Locating a wanted elastic constant C13 among crystals that contain sodium

Among 13 crystals that contain sodium, which one has an elastic constant C13 of 103.66 GPa to within 4.00 GPa? I find out by calculating candidates one by one with MACE-MPA-0, in MACE 0.3.16.

Earlier calculations give the following values of formation energy for the candidates.

```
candidate       structure  formation energy (eV/atom)
KNa2AgO2             I4mm                      -1.092
Na3LiNb2Sb2O12         R3                      -2.156
NaLi3Nb2Sb2O12         R3                      -2.192
NaLaNb2O6          P4/mmm                      -2.777
NaBiO3                R3c                      -1.255
K2Na2Br2O          I4/mmm                      -1.500
Na5Ag3O4           I4/mmm                      -0.928
Na4RuO4              I4/m                      -1.388
Na2TaAsO6             R-3                      -2.146
Na4PtO4              I4/m                      -1.300
Na2SnPbO4           P-6m2                      -1.475
NaLuBiI            P4/mmm                      -0.858
NaLaZr2O6          P4/mmm                      -3.255
```

For crystals that contain sodium, earlier results show that a lower elastic constant C13 mostly comes with a higher formation energy. This guides my choice among the candidates.

1. The first candidate is K2Na2Br2O, and its elastic constant C13 comes out as 12.34 GPa.
2. Too low. I therefore pick NaLaZr2O6, whose formation energy is lower at -3.255 eV/atom, and obtain 105.76 GPa.

This is the crystal I was looking for.